We look for the strain along [110] under uniaxial stress at which HgRu3C (Pm-3m) has a mean nearest-neighbour distance of 2.204 Å. A deviation of up to 0.001 Å is accepted. Each run is a PET-OMat-S calculation with UPET. Runs can be done at -3, -2, -1 and 0 % and nowhere else. Any answer has to come from one of these settings.

We start at 0 %. The result is 2.221 Å.

The search stands at a value that is too high. It is known that stretching a crystal usually moves its atoms apart. Following that, the next setting is -2 %. It gives 2.204 Å.

This value is close enough to the target of 2.204 Å. The search took two runs.